At which biaxial strain in the (001) plane does the volume per atom of Zr2HfTiO8 (I-4) reach 11.146 Å³, within 0.020 Å³? This is answered with r2SCAN calculations in VASP 6.6.1. The available settings are limited to 0, +1, +2 and +3 %.

First run, at 0 %: 10.992 Å³. The last result was too low. Given that stretching a crystal usually gives it more volume, +2 % is chosen next. It yields 11.299 Å³. A straight line through the last two runs reaches the target at about +1.0 %. The nearest available setting, +1 %, gives 11.139 Å³. This is within tolerance. The search ends.